The mean nearest-neighbour distance of MnFe2CoNi8 (P4/mmm) depends on the strain along [001] under uniaxial stress. We look for the setting that gives 2.4873 Å, within 0.0010 Å. Each run uses PBE in Quantum ESPRESSO. We can run the calculation only at -4.5, -3, -1.5 and 0 %.

The first run, at 0 %, gives 2.4938 Å. Here stretching a crystal usually moves its atoms apart. Our result is too high, so -1.5 % is the sensible next step. It yields 2.4878 Å. This is close enough. We end the search here.